Which of 10 crystals of space group Imma has a volume per atom of 17.397 Å³, within 0.300 Å³? The volume per atom is calculated with PET-OMat-S in UPET 0.3.1, one candidate at a time.

The following table gives the known mean atomic mass for each candidate.

<table>
<tr><th>candidate</th><th>mean atomic mass (u)</th></tr>
<tr><td>NbVC2</td><td>42</td></tr>
<tr><td>BaHfCr2O7</td><td>48</td></tr>
<tr><td>LaMnCo</td><td>84</td></tr>
<tr><td>SiGeC</td><td>38</td></tr>
<tr><td>Sc3GaN4</td><td>33</td></tr>
<tr><td>CeCoRu</td><td>100</td></tr>
<tr><td>TaRu</td><td>141</td></tr>
<tr><td>TiTaMo</td><td>108</td></tr>
<tr><td>AlCoCu</td><td>50</td></tr>
<tr><td>Sn2SeS</td><td>87</td></tr>
</table>

In crystals of space group Imma, as earlier results show, the volume per atom is mostly larger where the mean atomic mass is higher. This points to which candidate to take.

The first candidate is Sn2SeS, with a volume per atom of 26.376 Å³. The value exceeds the target, which points to a crystal with a lower mean atomic mass. SiGeC has 38 u, and its calculation gives 15.029 Å³. The linear estimate from the last two results is a mean atomic mass of about 48 u. Of the crystals left, BaHfCr2O7, at 48 u, is nearest, and it gives 12.508 Å³. This runs against the rule of thumb: BaHfCr2O7 takes us further from the target. Other factors besides the mean atomic mass play a part, so the search goes on. Since the value is too low, we choose LaMnCo, whose mean atomic mass is higher, at 84 u. Its result is 17.528 Å³. Its value matches the target of 17.397 Å³ within the tolerance, and the search stops after four runs.